Selecting from crystals that contain hafnium by mean nearest-neighbour distance

Goal: among 11 crystals that contain hafnium, a crystal with a mean nearest-neighbour distance of 2.662 Å (within 0.030 Å). Each candidate was run singly with PET-OMat-S in UPET.

The mean atomic mass of each candidate was already known:

| candidate | structure | mean atomic mass (u) |
|---|---|---|
| Hf2TiNbC4 | C2/m | 68.2 |
| HfNi2 | I4/mmm | 98.6 |
| ZrHf2TiO8 | R3m | 52.0 |
| HfTiN2 | Pmmn | 63.6 |
| HfNbVMoO8 | P2 | 45.5 |
| HfSn3S8 | R-3m | 65.9 |
| HfNb | CsCl type | 135.7 |
| Hf3NbC4 | R-3m | 84.6 |
| MgHfO3 | R3c | 50.2 |
| HfGe2Sn | P-4m2 | 110.6 |
| HfTa2N3 | P2/m | 97.1 |

The next candidate was chosen using earlier results for crystals that contain hafnium, in which a higher mean atomic mass mostly came with a larger mean nearest-neighbour distance. Run 1 was on HfNb. The mean nearest-neighbour distance came to 2.961 Å. Since the value was too high, the next candidate needed a lower mean atomic mass. HfGe2Sn, at 110.6 u, was run and gave 2.672 Å. Its result lay within the tolerance, so this was the crystal looked for. The search ended after two runs.